## Locating a target value of mean nearest-neighbour distance among crystals that contain oxygen

This section describes a search among 10 crystals that contain oxygen for a mean nearest-neighbour distance of 2.16 Å (tolerance 0.01 Å). Candidates were calculated sequentially with PET-OMat-S in UPET.

The mean atomic mass of each candidate is already known and is listed below.

| candidate | structure | mean atomic mass (u) |
|---|---|---|
| YCuO2 | P6_3/mmc | 46.11 |
| Ba2ZrO4 | I4/mmm | 61.41 |
| MgO2 | R-3m | 18.77 |
| Zn3SO2 | Cmc2_1 | 43.37 |
| TiZnO3 | R-3 | 32.25 |
| MgMnO2 | R3m | 27.81 |
| CaZr2PbO6 | P4/mmm | 52.57 |
| YNbO4 | I4_1md | 40.97 |
| Ca2TiMoO6 | I4/m | 32.00 |
| Mg3Sc2Al3InO12 | Cm | 26.22 |

Earlier results for crystals that contain oxygen show that those with a higher mean atomic mass mostly have a larger mean nearest-neighbour distance, and this trend was used to guide the choice of candidates.

1. For MgO2, taken first, the result is 1.70 Å.
2. Being below the target, this result points to a higher mean atomic mass. Ba2ZrO4, with 61.41 u, was therefore calculated next and gives 2.28 Å.
3. From the last two results, a linear estimate gives a mean atomic mass of approximately 52.59 u. Among the candidates not yet calculated, CaZr2PbO6 (52.57 u) is nearest, and its value is 2.24 Å.
4. The last two results, connected by a straight line, point to a mean atomic mass of around 34.89 u. Of those remaining, TiZnO3 lies nearest at 32.25 u and yields 1.92 Å.
5. A linear estimate from the two most recent results places the target near a mean atomic mass of 47.49 u. The nearest remaining candidate is YCuO2, with 46.11 u, which yields 1.95 Å.

After five runs, the search was stopped without a match. On the basis of the results obtained and the rule used to guide the search, the crystal sought should have a mean atomic mass between 46.11 u and 52.57 u, but none of the untried candidates falls within this range. The closest value found was that of CaZr2PbO6, at 2.24 Å.